The aim is a volume per atom of 14.457 Å³ for BeS (zinc blende), with a tolerance of 0.009 Å³. The required strain along [001] under uniaxial stress is located by a series of r2SCAN calculations in GPAW 26.7.0. The settings considered here are restricted to -1.5, -0.75, 0, +0.75 and +1.5 %.

The search is begun at -1.5 %, where 14.418 Å³ is found. It is known that stretching a crystal usually gives it more volume. With the current value too low, the calculation was therefore repeated at -0.75 %, which yielded 14.462 Å³. This lies within the tolerance, and the search was concluded after two runs.